### Finding the shear strain between [1-100] and [0001] that gives Al4AsP3 (R3m) a chosen minimum direct gap

Using SIESTA with BLYP, we search for the shear strain between [1-100] and [0001] at which Al4AsP3 (R3m) reaches a minimum direct gap of 2.19 eV, within 0.01 eV. Calculations are available only at the following settings: 0, +2.25, +4.5 and +6.75 %.

The search begins at 0 %, where the result is 2.31 eV.

Since the first run already sat at one end of the range of settings and its value was too high, the remaining candidates all lie on one side of it. Of these, +4.5 % comes next, and it gives 2.25 eV.

The direction was right, but the step was too small. A run further on, at +6.75 %, gives 2.18 eV.

This is within the tolerance of the target, so the search ends here.